To identify a crystal with a band gap of 0.46 eV (tolerance 0.04 eV) among 10 crystals that contain selenium, candidates were calculated sequentially with SCAN+rVV10 in VASP. Values of formation energy for each candidate, from earlier calculations, are listed below.

| candidate | structure | formation energy (eV/atom) |
|---|---|---|
| CdSe | NiAs type | −0.5495 |
| GeSe | CsCl type | 0.2324 |
| Pb2SeS | R-3m | −0.5896 |
| NiSe | rock salt | −0.1674 |
| MgZn3Se4 | P-4m2 | −0.9192 |
| SnSe | CsCl type | −0.0821 |
| ZrTiSe3S3 | Pm | −1.1992 |
| Hg2TeSe | I-42d | −0.1567 |
| MgGaInSe4 | R3m | −0.7599 |
| LiTaSe3 | R3c | −0.8552 |

Earlier results show that band gaps of crystals that contain selenium mostly fall as their formation energies rise. The choice of candidates follows this.

Starting with LiTaSe3, the result is 1.01 eV.

Above target. Next is CdSe, with a higher formation energy (−0.5495 eV/atom). Result: 0.44 eV.

This crystal is the one sought, and the search ends.